**Share of P replaced by N as a control on the lattice parameter a of LiZnP (half-Heusler)**

Which share of P replaced by N gives LiZnP (half-Heusler) a lattice parameter a of 5.668 Å, within 0.040 Å? We answer this with PET-OMAD-S calculations in UPET. Runs are available at 0, 25, 50, 75 and 100 % and at no other setting, so the answer must be one of these.

At 25 %, our first run yields 5.503 Å. The value lies below the target. A single run gives no direction, so we add a second run at 50 %, which gives 5.290 Å. A linear estimate from the last two runs points to about 6 %. We run at 0 %, the closest setting we have, and get 5.671 Å. This result meets the target within the tolerance, and the search ends.